Calculations with PBE in the unnamed code were used to find the strain along [100] under uniaxial stress that brought the minimum direct gap of Ta2O5 (Cmmm) to 2.750 eV, within 0.010 eV. Only the settings -3, -1.5, 0, +1.5 and +3 % were available for runs.

First run at 0 %: 2.835 eV. Too high. With only one point the direction was not known, so a second run followed at +3 %, giving 2.746 eV. The search ended here, since the result was inside the tolerance. Total: two runs. Interpolated between runs: exactly 2.750 eV at about +2.87 %.